# Matching a target elastic constant C33 within crystals of space group R3m

Which of 14 crystals of space group R3m has an elastic constant C33 of 370 GPa, within 10 GPa? Elastic constant C33 is calculated one candidate at a time with SevenNet-l3i5+D3(BJ) in SevenNet 0.13.0. The mean nearest-neighbour distance of each candidate is known from earlier calculations.

```
candidate,mean nearest-neighbour distance (Å)
MoS2,2.404
BaSrSO,2.796
TiSi4C5,1.895
Bi2TeSeS,2.949
ZnHgSeS,2.454
AlInCdO4,2.006
RbLiBrCl,2.853
Ti2Si3C5,1.914
RbLiIBr,3.038
Ga3In2As4N,2.349
WS2,2.410
MgCd4O5,2.143
BaMgTeSe,2.972
Cs2SI3Br3,2.924
```

Among crystals of space group R3m, a larger mean nearest-neighbour distance has mostly gone with a lower elastic constant C33 in earlier results. The choice follows this. Bi2TeSeS first: 38 GPa. That is too low, so the next candidate has a smaller mean nearest-neighbour distance: TiSi4C5, with 1.895 Å. It gives 369 GPa. This is the crystal sought, found after two runs.